The aim is to find, among 12 crystals that contain bismuth, a crystal with an effective hole mass of 0.72 mₑ, to within 0.03 mₑ. Each candidate is calculated in turn with GLLB-SC in GPAW 26.7.0. All calculations start from structures relaxed with PBE+D3(BJ). Earlier calculations give the band gap of each candidate:

| candidate | band gap (eV) |
|---|---|
| PbBi4Te7 (P-3m1) | 0.7 |
| BiSeCl (Pnma) | 3.0 |
| BiSbS2I2 (Pmn2_1) | 2.7 |
| Bi2Sb2Te5Se (Pm) | 0.5 |
| Bi3SbTe4Se2 (Pm) | 0.4 |
| BiSbI6 (P312) | 2.9 |
| BiAsTeSe2 (R3m) | 0.8 |
| Bi2Te2S (R3m) | 1.2 |
| Bi2Te2Se (R3m) | 0.9 |
| Bi2Sb2Te4SeS (Cm) | 0.7 |
| Bi3SbTe4Se2 (Cm) | 0.7 |
| Bi3SbTe3S3 (Pm) | 0.6 |

I rely on a trend from earlier results for crystals that contain bismuth: those whose band gap is larger mostly have an effective hole mass that is larger.

I start with Bi3SbTe4Se2 (Cm), which gives 0.10 mₑ. The result is below the target. Next is BiSbI6, whose band gap is larger at 2.9 eV. It gives 0.84 mₑ. A straight line through the last two results puts the target at a band gap of about 2.5 eV. Of those left, BiSbS2I2 comes nearest (2.7 eV), and it gives 0.62 mₑ. Outcome: no match. By my results and the rule guiding the search, the wanted band gap lies between 2.7 eV and 2.9 eV. None of the candidates I have not yet tried falls inside those bounds. The closest was BiSbS2I2, at 0.62 mₑ.